The following runs, performed with PBE in the unnamed plane-wave code, seek the thickness of a film with (010) faces that brings the mean nearest-neighbour distance of LaInCu2O4 (C2/m) to 1.918 Å, with a tolerance of 0.001 Å. Calculations are available only at the following settings: 3.6, 5.5, 7.3 and 9.1 Å.

The first run, at 7.3 Å, gives 1.921 Å.

As the result exceeds the target and the direction of change is not yet known, a further run follows at 9.1 Å, giving 1.931 Å.

As the last step increased the distance from the target, the direction is reversed and a run at 5.5 Å follows. It yields 1.918 Å.

This lies within the tolerance around the target of 1.918 Å, and the search ends after three runs.